# Selecting from crystals that contain arsenic by volume per atom

This search goes through 10 crystals that contain arsenic to find one whose volume per atom is 33.032 Å³, within 0.600 Å³. Candidates are run one at a time with RPBE+D3 in VASP 6.6.1.

We already have the mean atomic mass for all candidates, as listed here.

| candidate | structure | mean atomic mass (u) |
|---|---|---|
| AlB3As4 | P-43m | 44.9 |
| Al4SbAs3 | P3m1 | 56.8 |
| In4SbAs3 | P3m1 | 100.7 |
| In2SbAs | P3m1 | 106.6 |
| Ga3AlAs4 | Amm2 | 67.0 |
| Ga4SbAs3 | P3m1 | 78.2 |
| InB3As4 | P-43m | 55.9 |
| In4SbAs3 | P-43m | 100.7 |
| In6Sb3AsP2 | P31m | 99.3 |
| InAs | zinc blende | 94.9 |

Earlier results for crystals that contain arsenic show that those with a higher mean atomic mass mostly have a larger volume per atom. This guides which candidate to try next. The search begins with AlB3As4, whose volume per atom is 16.224 Å³. That is too low, so the next candidate has a higher mean atomic mass: In2SbAs, with 106.6 u. It gives 32.652 Å³. This is the crystal the search was looking for.